**Finding the number of layers that gives SnSeS (P3m1) a set minimum direct gap**

At which number of layers does SnSeS (P3m1) reach a minimum direct gap of 0.6 eV, within 0.1 eV? LDA calculations in GPAW 26.7.0 answer this. All structures had been relaxed with r2SCAN+D3(BJ) first. Runs are possible only at 1, 2, 3 and 5 layers.

The run at 1 layer comes out at 1.3 eV. Since the first run, at an end setting, already gave a value that is too high, only one side is left. Next: 2 layers, giving 1.1 eV. Not far enough yet. Further on, at 3 layers, the result is 0.9 eV. Still short of the target, so the next run goes further, to 5 layers, and gives 0.6 eV. The result is close enough to 0.6 eV, so the search is complete after four runs.